Here we search 12 crystals that contain silicon for one with a density of 2.3 g/cm³, accepting a deviation of 0.2 g/cm³. The calculations, made one candidate at a time, use PET-OMat-S in UPET.

We already know the mean atomic mass of all candidates. It is listed below.

```
candidate	structure	mean atomic mass (u)
CeFe2Si2	I4/mmm	61.6
SiGe2Sn3N8	C2/m	45.8
Si4Ge7Sn3	R3m	69.8
CoIrSi2	Pmn2_1	76.8
NiRuSi	half-Heusler	62.6
SiGe	R3	50.4
Pd7PtSi4Ge4	Pm	83.9
TiPt6Si2	P-6	141.6
HfTi3Si4	P2_1/m	54.3
Nb4Zn3Al6Si3	Pmm2	50.9
Cr5SiB2	I4/mcm	38.7
SiGeO4	Imm2	27.5
```

Earlier results for crystals that contain silicon show that those with a higher mean atomic mass mostly have a higher density. We use this trend to guide our choice. For the first run we choose Nb4Zn3Al6Si3, and obtain 5.5 g/cm³. Because this is too high, the next run is for SiGeO4, a crystal with a lower mean atomic mass (27.5 u). It yields 2.4 g/cm³. This is the crystal we were looking for, and the search ends here after two runs.